Candidates are taken from 13 crystals that contain scandium and calculated one by one with VASP at the HSE06 level, until one has a band gap within 0.080 eV of 1.696 eV. Crystal structures were relaxed with rev-vdW-DF2 before these calculations. Mean atomic mass of the candidates, known in advance:

```
candidate   structure  mean atomic mass (u)
ScGe2BiSe5       P3m1                    88
ScB2N3       P6_3/mcm                    18
Sc2Ge2Te5        P3m1                    97
ScGe2SbS5        P3m1                    52
ScGeBiTe4         R3m                   120
Sc4GeTe7        P-3m1                    95
ScBSb2           Pmma                    75
ScBN2           P-6m2                    21
ScGeSbTe4         R3m                   107
ScGaGe2Te5       P3m1                   100
Sc2Ge2Se5       P-3m1                    70
Sc2Ge2O5        P-3m1                    35
ScHO2          Cmc2_1                    19
```

In earlier results for crystals that contain scandium, mean atomic mass and band gap mostly move in opposite directions: a higher mean atomic mass means a smaller band gap. This informs which candidate is tried.

For ScBSb2, the first candidate, the calculation gives 0.000 eV. This is too low, so a crystal with a lower mean atomic mass is next: Sc2Ge2O5, with 35 u. It gives 1.686 eV. This is the crystal being searched for, and the search ends.